# Searching films that contain fluorine for a given minimum direct gap

The task is to find, among 10 films that contain fluorine, a crystal whose minimum direct gap is 6.91 eV within 0.08 eV. I run r2SCAN in VASP for one candidate after another.

Here is the mean nearest-neighbour distance of each candidate, as known from previous calculations.

```
candidate      crystal structure    film  mean nearest-neighbour distance (Å)
CsSbF6(11-20)                R-3   3.8 Å                                 2.04
NaBiF4(11-20)               R-3m   8.0 Å                                 2.24
NaMgF3(001)                 Pnma   5.3 Å                                 1.99
MgF2(001)                 rutile   4.5 Å                                 1.89
BeF2(10-11)               P6_222  13.3 Å                                 1.51
RbNaF2(110)               P4/mmm  10.6 Å                                 2.45
BaClF(100)                P4/nmm   6.5 Å                                 2.74
BaCdAsF(100)              P4/nmm   6.6 Å                                 2.61
PbF2(001)                   Pnma  15.3 Å                                 2.40
LaOF(0001)                  R-3m  13.4 Å                                 2.45
```

In earlier results for films that contain fluorine, the mean nearest-neighbour distance and the minimum direct gap mostly move in opposite directions: a larger mean nearest-neighbour distance usually means a smaller minimum direct gap. I let this guide the search. My first calculation is for NaMgF3(001), which gives 6.55 eV. This is too low, so I take a crystal with a smaller mean nearest-neighbour distance next: MgF2(001), whose mean nearest-neighbour distance is 1.89 Å. It gives 6.61 eV. Since the value is too low, I move to BeF2(10-11), whose mean nearest-neighbour distance is smaller at 1.51 Å. The result is 6.96 eV. With this result I have found the crystal I was looking for.